Search over strain along [11-20] under uniaxial stress for a target volume per atom of CoCu2AuSn4 (P3m1)

At which strain along [11-20] under uniaxial stress does CoCu2AuSn4 (P3m1) reach a volume per atom of 19.520 Å³, within 0.008 Å³? This is determined by calculations with PBE in VASP 6.6.1. The data set contains runs at -3, -2, -1 and 0 % and at no other settings.

Run 1: -1 %, result 19.584 Å³.

The current value is too high. Since stretching a crystal usually gives it more volume, the next setting is -2 %, which gives 19.525 Å³. This value meets the target within the tolerance, and the search is finished after two runs.